## Screening crystals that contain oxygen for a given mean nearest-neighbour distance

Which of the 11 crystals that contain oxygen has a mean nearest-neighbour distance of 1.8029 Å, to within 0.0100 Å? Calculations with rigid-ion Morse in LAMMPS 22 Jul 2025 answer this, taking one candidate at a time.

Values of mean atomic mass, already known for all candidates, are as follows.

| candidate | mean atomic mass (u) |
|---|---|
| CoSnO3 (R-3) | 45.1 |
| MgCo3O4 (P4/mmm) | 33.1 |
| Al4SnO8 (C2/m) | 27.3 |
| TiZnNi3SiO8 (R3m) | 31.8 |
| Zr6TiGeO16 (C2) | 38.5 |
| Mg2Zr3O8 (P6_3mc) | 34.6 |
| TiSiO4 (I4_1md) | 23.3 |
| Ti2GeSnO8 (P-1) | 34.6 |
| SrCaO2 (P-3m1) | 39.9 |
| SrTiAl2O6 (P4/mmm) | 28.5 |
| Zr2TiO6 (I4/mmm) | 36.3 |

Earlier results for crystals that contain oxygen show that those with a higher mean atomic mass mostly have a larger mean nearest-neighbour distance. This guides the choice of the next candidate.

The first run, on Al4SnO8, yields 1.7914 Å. The result falls short of the target. The next candidate has a higher mean atomic mass: TiZnNi3SiO8 (31.8 u), giving 1.8091 Å. With 1.8091 Å, TiZnNi3SiO8 meets the target of 1.8029 Å after two runs.